Sought: the strain along [010] under uniaxial stress at which LaLuF6 (P2/m) has a volume per atom of 16.03 Å³, within 0.01 Å³. Calculated with SevenNet-l3i5 in SevenNet. Runs are possible only at the following settings: 0, +0.8, +1.6 and +2.4 %.

First run at 0 %: 15.89 Å³. The value so far is too low. Since stretching a crystal usually gives it more volume, the next run uses +0.8 %, which gives 15.96 Å³. A straight line through the last two runs reaches the target at about +1.60 %. The nearest available setting, +1.6 %, gives 16.03 Å³. This is within the tolerance. The search is complete after three runs.